Screening crystals of space group P4/mmm for a chosen formation energy

The task is to find which of 11 crystals of space group P4/mmm has a formation energy of -0.372 eV/atom, within 0.090 eV/atom. The formation energy is calculated for one candidate at a time, with PBEsol in VASP. The table shows the mean nearest-neighbour distance for each candidate. These values were obtained in earlier calculations.

```
candidate   mean nearest-neighbour distance (Å)
Cs2CuSbF6                                2.3266
Ni3IrSi8                                 2.3454
Rb2AlTlCl6                               2.7254
Sc2V2NiCu                                2.6507
Sc2AlCo                                  2.7464
BaMn2SnO6                                2.0599
Mg3ZnO4                                  2.1021
Mg6CuAu                                  2.9437
Sr2VNiO6                                 2.0199
Ni2AuSn                                  2.6627
Mn2Zn3Ni                                 2.5475
```

The choice of candidates is guided by earlier results. For crystals of space group P4/mmm, those with a larger mean nearest-neighbour distance mostly have a higher formation energy.

Candidate 1 is Mg6CuAu, with a formation energy of -0.151 eV/atom.

The result is too high. So the search turns to a smaller mean nearest-neighbour distance. The choice is Sc2AlCo, at 2.7464 Å. Its result is -0.423 eV/atom.

This is within the tolerance. This crystal is the one sought.